Identifying a crystal with a given formation energy among crystals of space group Cm that contain antimony

Using r2SCAN in GPAW, we calculated the formation energy for one candidate at a time in order to find which of 15 crystals of space group Cm that contain antimony reaches -0.2483 eV/atom within 0.0200 eV/atom.

The following table gives the known mean atomic mass of each candidate.

```
candidate	mean atomic mass (u)
BiSbTe2S	123.6
Ga3SbAs2	80.1
AlGa4SbAs4	72.7
Al6Sb3AsP2	55.3
AlGa4Sb2As3	77.4
Al5SbAs3P	51.2
Al2GaBSb4	77.7
Al3InSb3As	79.5
MgZn2Al3Sb3Te3	82.0
AlGa2InSb4	96.0
In3SbAsP	95.4
Al3SbAs2	58.8
In3SbAs2	102.7
InB4Sb5	76.7
Ge2Sb2Te4S	103.5
```

For crystals of space group Cm that contain antimony, previous calculations indicate that those with a higher mean atomic mass mostly also have a higher formation energy, and the next candidate was chosen on this basis.

The initial candidate was Ga3SbAs2, whose formation energy came out at -0.3648 eV/atom. With the result below the target, the search moved to In3SbAsP, whose mean atomic mass is higher at 95.4 u, and obtained -0.3222 eV/atom. Joining the last two results by a straight line gives a mean atomic mass of approximately 121.9 u for the target. The candidate nearest to this, BiSbTe2S (123.6 u), returned -0.2305 eV/atom. As the value lies within the tolerance, this is the crystal sought, found after three runs.